Which of 16 crystals of four elements has a maximum zone-centre phonon frequency without LO shift of 186.24 cm⁻¹, within 30.00 cm⁻¹? I calculate the maximum zone-centre phonon frequency without LO shift with MACE-MPA-0+D3(BJ) in MACE, one candidate at a time.

Here is the bulk modulus of each candidate, as known from previous calculations.

```
candidate     structure  bulk modulus (GPa)
GaInCu2O4          P2/m               134.6
Si2GeSnO8          P2/m               243.7
Hf2SiGeO8           I-4               233.5
CdAg2SiTe4        I-42m                43.8
AlGaIn3As5          R3m                61.4
BiSbTe2Se        P2_1/m                33.8
Ba2YTaO6         P4/mmm               137.0
AlInCu2O4          C2/m               147.4
Al2Ga2InSb5         R3m                53.4
Na2BiSbO4            C2                47.9
Sb3AsTe5S           R3m                41.5
Al4InSb4P           I-4                59.3
SiGe2SnO8          Cmmm               225.4
Bi2Sb2Te3Se3         Cm                31.1
SiGeSn2O8          Cmmm               217.9
Sr2YFeO6          Fm-3m               125.1
```

In earlier results for crystals of four elements, the bulk modulus and the maximum zone-centre phonon frequency without LO shift mostly rise together: a higher bulk modulus usually means a higher maximum zone-centre phonon frequency without LO shift. I let this guide the search. I begin the search with SiGeSn2O8 and obtain 801.09 cm⁻¹. The result is above the target. I therefore choose Bi2Sb2Te3Se3, with a lower bulk modulus of 31.1 GPa, and get 178.51 cm⁻¹. With this result I have found the crystal I was looking for.